**Search over number of layers for a target electron affinity in HfSe2 (CdI2 type)**

For HfSe2 (CdI2 type), runs with revPBE in PySCF search for the number of layers that brings the electron affinity to 5.020 eV, within 0.005 eV. Prior to these calculations, PBE+D3(BJ) was used to relax the structures. Runs are possible only at 1, 2, 3 and 4 layers.

Starting at 2 layers yields 4.970 eV. That is too low, and one run does not show which way to go, so a second run follows at 1 layer. It gives 4.918 eV.

Moving away from the target calls for a reversal: 3 layers yields 5.000 eV. Right direction, but short of the target. Going on to 4 layers gives 5.017 eV. The target of 5.020 eV is met within the tolerance, and the search is complete after four runs.